## Finding the right strain along [11-20] under uniaxial stress for a target density of LaMgTl (P-62m)

For LaMgTl (P-62m), which strain along [11-20] under uniaxial stress brings the density to 7.402 g/cm³, give or take 0.004 g/cm³? We find out by running PET-OMAD-S in UPET 0.3.1. Keep in mind that the runs are limited to -1.6, -0.8, 0, +0.8 and +1.6 %.

At 0 %, the first result is 7.445 g/cm³. So far the result is too high. We know that stretching a crystal usually lowers its density. That points us to +0.8 %, and this run gives 7.410 g/cm³. Right direction, too small a step. Going on to +1.6 % gives 7.391 g/cm³. No setting works here. The settings +0.8 % and +1.6 % are neighbours, and the target 7.402 g/cm³ falls between their results without either being close enough. The best we can do is +0.8 %, at 7.410 g/cm³. Interpolating linearly, the target would be hit at about +1.14 %.

Here are all of these runs together, in the order in which we did them.

| strain (%) | density (g/cm³) |
|---|---|
| 0 | 7.445 |
| 0.8 | 7.410 |
| 1.6 | 7.391 |